**Finding the pressure that gives Ni3Pd3Si2Ge (P-6) a target lattice parameter c**

At what pressure does the lattice parameter c of Ni3Pd3Si2Ge (P-6) come to 3.571 Å, within 0.004 Å? To find out, we ran SevenNet-l3i5 calculations in SevenNet at several settings. Only the settings 0, 4, 8, 12 and 16 GPa are available for runs, so the search is limited to these.

Starting from 12 GPa, the result is 3.525 Å.

Our current value is too low. Physics points the way here: pressure usually shortens the lattice parameters. Following that, we moved to 4 GPa and obtained 3.569 Å. With that, the result sits within the tolerance of the target, and the search closes after two runs.